Which strain along [11-20] under uniaxial stress brings Pd3Pb2S2 (R-3m) to the wanted density

To find the strain along [11-20] under uniaxial stress at which the density of Pd3Pb2S2 (R-3m) comes to 9.093 g/cm³ (within 0.006 g/cm³), I did a series of PET-MAD-S 1.6 calculations with UPET 0.3.1. Runs are possible at -2, -1, 0, +1 and +2 % and at no setting in between.

The run at 0 % came first, with 9.062 g/cm³. With the current value too low, and given that stretching a crystal usually lowers its density, the sensible next step was −2 %. It produced 9.126 g/cm³.

The last two runs, joined by a straight line, point to roughly −1.0 %. I used −1 %, the closest available, and it gave 9.096 g/cm³. This lands close enough to the target of 9.093 g/cm³, and the search ended after three runs.